Task: pick out, from 8 crystals that contain sodium, one with a band gap of 2.424 eV (within 0.080 eV). The band gap comes from PBEsol+U runs in VASP 6.6.1, one crystal per run. Before these calculations, each crystal structure had been relaxed with PBEsol.

For each candidate we already have the mean atomic mass:

<table>
<tr><th>candidate</th><th>mean atomic mass (u)</th></tr>
<tr><td>NaCrSe2 (R-3m)</td><td>58.2</td></tr>
<tr><td>NaCoO2 (R-3m)</td><td>28.5</td></tr>
<tr><td>NaAuRe2O8 (I-4)</td><td>60.0</td></tr>
<tr><td>NaCrO2 (C2/m)</td><td>26.7</td></tr>
<tr><td>Na2Cu2TeO6 (C2/m)</td><td>36.1</td></tr>
<tr><td>NaEuHfWO6 (F-43m)</td><td>63.3</td></tr>
<tr><td>NaLiCo2O4 (R-3m)</td><td>26.5</td></tr>
<tr><td>NaLaTaFeO6 (F-43m)</td><td>49.5</td></tr>
</table>

For crystals that contain sodium, earlier results link mean atomic mass and band gap. Where the mean atomic mass is higher, the band gap is mostly smaller. That steers the search. Start with NaCrO2. The calculated band gap is 2.733 eV. The result is above the target. We move to Na2Cu2TeO6, with a higher mean atomic mass of 36.1 u. Its result is 2.437 eV. The search ends here. This crystal is the one.